## Biaxial strain in the (001) plane as a control on the density of Ba2MnFeO6 (P4/mmm)

For Ba2MnFeO6 (P4/mmm), the question is which biaxial strain in the (001) plane yields a density of 6.66 g/cm³ within 0.01 g/cm³. Calculations with PBEsol, carried out in VASP, provide the answer. No settings other than -1.6, -0.8, 0, +0.8 and +1.6 % were considered in the runs.

Starting at 0 %, the result is 6.79 g/cm³. The current value is too high, and the physics offers a clear guide here: stretching a crystal usually lowers its density. Following this, the search turns to +0.8 %, where the value is 6.73 g/cm³. Fitting a straight line to the last two results gives an estimate of about +1.73 %. The nearest available choice is +1.6 %, where the calculation returns 6.66 g/cm³. With the result now inside the tolerance, the search ends. It required three runs in all.

Taken together, the runs described above are shown in the table that follows, in the order they were completed.

| strain (%) | density (g/cm³) |
|---|---|
| 0 | 6.79 |
| 0.8 | 6.73 |
| 1.6 | 6.66 |